The search runs over 11 crystals of space group P3m1 that contain sulfur. The target minimum direct gap is 2.026 eV, within 0.070 eV. One candidate at a time gets a PBEsol+D3(BJ) calculation in PySCF. The structures were relaxed beforehand. That was done with PBE+D3(BJ). Before any run, we have the mean atomic mass of each candidate. It is listed below.

| candidate | mean atomic mass (u) |
|---|---|
| Ga4SeS3 | 57 |
| In8Se5S3 | 88 |
| SnSeS | 77 |
| Al2SeS | 41 |
| In2SeS | 85 |
| Al8Se5S3 | 44 |
| Al4SeS3 | 35 |
| Al4TeSeS2 | 47 |
| Ga8Se5S3 | 66 |
| In4SeS3 | 79 |
| Sn2SeS3 | 69 |

Among crystals of space group P3m1 that contain sulfur, earlier results link the two properties. A higher mean atomic mass mostly comes with a smaller minimum direct gap. That guides the next choice. We start with Al4TeSeS2. The result is 0.871 eV. Below target. We go to Al4SeS3, with its lower mean atomic mass of 35 u, and get 2.207 eV. Fit a line through the two latest results. It suggests a mean atomic mass of roughly 37 u. Among the rest, Al2SeS is closest with 41 u. That gives 2.259 eV. The result for Al2SeS moved away from the target. That goes against the rule of thumb. So the mean atomic mass is not all that matters. Since we're above the target, we try Al8Se5S3, with its higher mean atomic mass of 44 u. It gives 2.051 eV. That result falls inside the tolerance. The search ends here with this crystal, after four runs.